Calculations with r2SCAN in GPAW are used to find the biaxial strain in the (110) plane at which GaAs (zinc blende) has a density of 5.343 g/cm³, within 0.010 g/cm³. Calculations can be performed at -1.2, 0, +1.2 and +2.4 % only.

The search starts at 0 %, where the result is 5.245 g/cm³. -1.2 % is chosen next because the value is too low and stretching a crystal usually lowers its density. The calculation returns 5.337 g/cm³. The target of 5.343 g/cm³ is met within the tolerance after two runs.